## Which of the crystals that contain aluminium has the formation energy we want?

Using PBE in GPAW 26.7.0, I calculate the formation energy of 11 crystals that contain aluminium one by one until one comes to −0.62 eV/atom, within 0.03 eV/atom. Earlier calculations give the mean nearest-neighbour distance for each candidate, as listed here.

| candidate | structure | mean nearest-neighbour distance (Å) |
|---|---|---|
| AlGaSe3 | Cc | 2.3962 |
| Al2CuRh | Heusler | 2.6042 |
| AlNiCu | P3m1 | 2.4933 |
| AlSn2 | I4/mmm | 3.0570 |
| Al10WMo | P312 | 2.7559 |
| AlGaS3 | C2/m | 2.3296 |
| AlIn2As3 | I-4m2 | 2.5831 |
| LaLuAl2O6 | Imm2 | 1.9974 |
| AlIn2As2N | P3m1 | 2.3470 |
| BaAlSiH | P3m1 | 2.1562 |
| Al2CuAgS4 | I-4 | 2.3233 |

Earlier results for crystals that contain aluminium show that those with a larger mean nearest-neighbour distance mostly have a higher formation energy. I use this to choose the next candidate. Starting with Al10WMo, I find −0.20 eV/atom. The result is above the target. I therefore choose Al2CuRh, with a smaller mean nearest-neighbour distance of 2.6042 Å, and get −0.61 eV/atom. This is the crystal I was after, which ends the search.